Screening crystals that contain thallium for a target band gap

The aim is to find, among 9 crystals that contain thallium, one with a band gap of 1.9 eV, within 0.1 eV. We calculate the band gap for one candidate at a time with PBEsol in ABINIT.

From earlier calculations, the candidates have the following values of formation energy:

```
candidate           structure  formation energy (eV/atom)
Tl3SbS3                   R3m                       −0.32
GaTlAsP                  Ima2                       −0.05
Tl4Br3Cl                Pm-3m                       −0.90
CsRbScTlCl6             F-43m                       −1.93
TlCdSbS                   R3m                       −0.11
TlSnF3       cubic perovskite                       −1.94
LiTlGe           half-Heusler                       −0.10
Tl4BrCl3                Pm-3m                       −0.94
Cs2ScTlCl6              Fm-3m                       −1.96
```

Earlier results for crystals that contain thallium show that those with a higher formation energy mostly have a smaller band gap. This helps decide which candidate to try next.

A first calculation for GaTlAsP gives a band gap of 0.0 eV.

That is too low, so next comes a crystal with a lower formation energy: Tl4BrCl3, at −0.94 eV/atom. It gives 1.9 eV.

This crystal is the one we were after, and the search ends.